From a set of 13 crystals that contain lithium, a crystal with a density of 5.09 g/cm³ (tolerance 0.20 g/cm³) is sought. The calculations are carried out with SevenNet-0 in SevenNet, for one candidate at a time. The mean atomic mass of each candidate is already known and is listed below.

```
candidate            mean atomic mass (u)
Li2TaNbP2I2 (P-6m2)                 75.44
LiGaS2 (R3m)                        35.20
Li4H3BrO3 (P2_1/m)                  14.43
LiInO (P4_222)                      45.92
Li2TeO4 (Cmcm)                      29.35
LiAlSn2O6 (P4/mmm)                  36.73
Li2TaSe2 (P-4m2)                    70.55
Li6SbAs (R-3m)                      29.79
Ca4Li5Al3 (P2/m)                    23.00
Li2TaNbO6 (P4/mmm)                  38.37
Na6Li2HfO6 (P1)                     28.42
Li8H6BrClO6 (Pm)                    12.41
Li2V3MnO8 (R3m)                     24.97
```

The search is guided by earlier results for crystals that contain lithium: in these, a higher mean atomic mass is mostly accompanied by a higher density.

1. Li2V3MnO8 is taken as the starting candidate, and its density is found to be 3.81 g/cm³.
2. Too low. The search turns to Li2TaNbO6, whose mean atomic mass of 38.37 u is higher, and finds 5.06 g/cm³.

This lies within the tolerance around the target of 5.09 g/cm³, so this crystal is the one sought. The search required two runs.